### Which of the crystals that contain zinc has the band gap we want

The task is to find, among 13 crystals that contain zinc, a crystal with a band gap of 2.32 eV, to within 0.08 eV, calculating one candidate at a time with HSEsol in VASP. All crystal structures had been relaxed with r2SCAN before these calculations were run.

We already know the mean atomic mass of all the candidates:

| candidate | structure | mean atomic mass (u) |
|---|---|---|
| ZnCu2GeSe4 | I-42m | 72.6 |
| Zn2CdHg3Te6 | Cm | 134.2 |
| ZnAlSbS | R3m | 61.5 |
| ZnGeAs2 | I-42d | 72.0 |
| Sc3Zn2AlO8 | R-3m | 30.0 |
| ZnO | wurtzite | 40.7 |
| Zn3CdSe2S2 | P3m1 | 66.3 |
| Sc2ZnSnN4 | Pm | 41.3 |
| LuZnCuAs2 | P3m1 | 90.7 |
| ZnCdO2 | P4/mmm | 52.4 |
| ZnCd5Te6 | P31m | 116.1 |
| Zn3SeS2 | P6_3mc | 56.5 |
| Zn3Te2Se | Imm2 | 88.4 |

So, going by earlier results for crystals that contain zinc, a higher mean atomic mass mostly means a smaller band gap, and that is how the candidate is chosen.

Beginning with Sc3Zn2AlO8, we get a band gap of 4.93 eV. We're above the target, so we pick LuZnCuAs2, whose mean atomic mass of 90.7 u is higher. That gives 0.52 eV. Following a straight line through the last two results lands at a mean atomic mass near 65.9 u. Zn3CdSe2S2, at 66.3 u, is the nearest remaining match, and it gives 2.26 eV. That matches the target of 2.32 eV, so this is the crystal the search was after.